Target: a strain normal to the plane of 0.7 % for Na (bcc), within 0.1 %. Calculations with vdW-DF2 in SIESTA 5.4.2 search over biaxial strain in the (110) plane. The search is limited to runs at -1, -0.5, +0.5 and +1 %.

Starting at +0.5 % gives −0.5 %. So far the result is too low, and a crystal that is stretched in a plane usually gets thinner across it. The search therefore moves to −1 %: 1.3 %. A straight line through the last two runs reaches the target at about −0.50 %. The nearest available setting, −0.5 %, gives 0.7 %. That meets the target of 0.7 % within tolerance. The search stops here, after three runs.

Table of runs, in order of execution:

```
strain (%)  normal strain (%)
0.5                      −0.5
−1                        1.3
−0.5                      0.7
```